The task was to find, by calculation with PET-MAD-S 1.6 in UPET 0.3.1, the biaxial strain in the (001) plane at which Li2TiF6 (P4_2/mnm) has a minimum optical phonon frequency of 38.4 cm⁻¹ within 2.0 cm⁻¹. Keep in mind that we can run it at -4.5, -3, -1.5 and 0 %, and at no other setting.

The first setting tried was 0 %, and it gave 70.0 cm⁻¹. Next comes -3 %, with a result of 48.6 cm⁻¹. The reason for this choice is that the first run, at an end of the available settings, gave a value that was too high, which leaves only one side open. The linear estimate from the two latest runs is about -4.4 %. At -4.5 %, the nearest setting available, the result was 37.6 cm⁻¹. That meets the target within the tolerance, so there was no need to go further. In all, the search used three runs.